For Ga5Sb2As3 (R3m), we look for the biaxial strain in the (11-20) plane at which the volume per atom comes to 25.37 Å³, allowing 0.09 Å³ either way. We use r2SCAN in VASP 6.6.1 for each calculation. Only the settings 0, +1.2, +2.4 and +3.6 % can be used for the runs, so we have to pick from this list.

Our first run is at 0 %. It gives 25.22 Å³. The value so far is too low. Since stretching a crystal usually gives it more volume, the next run uses +2.4 %, and it gives 26.13 Å³.

Between 0 % and +2.4 % the value passes the target, so we run at +1.2 % next and get 25.66 Å³. So the search ends without a match. The target, 25.37 Å³, lies between the results of the neighbouring settings 0 % and +1.2 %, and neither is close enough. Of the two, 0 % comes closest with 25.22 Å³. If we join the two results with a straight line, it crosses the target at about +0.4 %.

Below you will find all of the runs above, listed in the order in which they were done.

```
strain (%)  volume per atom (Å³)
0                          25.22
2.4                        26.13
1.2                        25.66
```